The volume per atom of NiPtSi2 (Pmc2_1) as a function of strain along [010] under uniaxial stress

I sought the strain along [010] under uniaxial stress at which the volume per atom of NiPtSi2 (Pmc2_1) comes to 13.49 Å³ with a tolerance of 0.01 Å³, running PBEsol calculations in VASP at several settings. Calculations are available only at the following settings: 0, +1.2, +2.4 and +3.6 %.

A first calculation at 0 % yields 13.33 Å³.

The search has so far produced a value that is too low. As stretching a crystal usually gives it more volume, the setting to try next is +1.2 %. Its result is 13.38 Å³.

From the last two runs, a linear estimate puts the target at roughly +3.8 %. At +3.6 %, the nearest available setting, the result is 13.50 Å³.

With this result inside the tolerance, no further runs are needed. The search took three runs.